I searched for the strain along [001] under uniaxial stress at which the mean nearest-neighbour distance of Mg3AsP (Cmme) is 2.579 Å, give or take 0.001 Å, using PET-OMAD-S+D3(BJ) in UPET 0.3.1. The setup allows runs at -2.4, -1.2, 0, +1.2 and +2.4 %, but not at any other setting.

The run at 0 % came first, with 2.571 Å. With the current value too low, and given that stretching a crystal usually moves its atoms apart, the sensible next step was +2.4 %. It produced 2.581 Å.

With the target between the values at 0 % and +2.4 %, the next setting was +1.2 %, which gave 2.576 Å. Neither of the adjacent settings +1.2 % and +2.4 % gets within the tolerance, although 2.579 Å lies between what they give. The best of them is +2.4 %, with 2.581 Å. By linear interpolation the target would be reached at about +1.9 %, which is not one of the available settings.